This section describes a search for the biaxial strain in the (001) plane that brings the volume per atom of Cd2HgTe3 (C222) to 36.935 Å³, with a tolerance of 0.030 Å³. All runs use PBE in VASP. The available settings are limited to 0, +1, +2 and +3 %, and no runs are possible at other values.

A first calculation at +3 % yields 37.132 Å³. The next setting is +1 %, since the value so far is too high and stretching a crystal usually gives it more volume. The run with +1 % returns 36.695 Å³. From a linear estimate based on the last two results, the target is expected near +2.1 %. The closest setting that can be used is +2 %, where 36.924 Å³ is obtained. The target is thereby met within the tolerance, so no further runs are made.